Searching among zinc vacancies in crystals that contain sulfur for a crystal with a target defect formation energy

The defect formation energy is to be calculated with PET-OMat-S in UPET, one crystal at a time, until one of 9 zinc vacancies in crystals that contain sulfur is found with a value of 3.836 eV, within 0.050 eV. The table below summarises the outward shift of the neighbours for each candidate, taken from earlier calculations.

```
candidate,crystal structure,defect,mean outward shift of neighbours (Å)
ZnCdSeS,Pmc2_1,"Zn vacancy, cell of 31 atoms",-0.08
ZnCd2S3,Imm2,"Zn vacancy, cell of 29 atoms",0.03
Zn3Cd2Se2S3,R3m,"Zn vacancy (site 3 of 3), cell of 29 atoms",-0.07
MgZnCdS3,P3m1,"Zn vacancy, cell of 23 atoms",0.11
ZnIn2S4,–,"Zn vacancy, sheet, cell of 27 atoms",0.07
Zn6Se5S,Cm,"Zn vacancy (site 4 of 6), cell of 23 atoms",-0.07
Zn5Be2Se3S4,R3m,"Zn vacancy (site 4 of 5), cell of 55 atoms",-0.15
ZnHg2S3,P3m1,"Zn vacancy, cell of 23 atoms",0.04
ZnHg3Se2S2,Pmm2,"Zn vacancy, cell of 31 atoms",-0.05
```

Among zinc vacancies in crystals that contain sulfur, a larger outward shift of the neighbours has mostly gone together with a higher defect formation energy in earlier results. The search uses this as a guide.

The first run is for the Zn vacancy in ZnHg2S3 and gives 3.444 eV. Since the value is too low, the next crystal should have a larger outward shift of the neighbours. The choice is the Zn vacancy in MgZnCdS3, at 0.11 Å, and it yields 4.045 eV. The straight line through the two latest results reaches the target at an outward shift of the neighbours near 0.09 Å, so the Zn vacancy in ZnIn2S4, at 0.07 Å the nearest remaining choice, is calculated next. It gives 3.863 eV. That is within the tolerance, so this is the crystal the search was meant to find.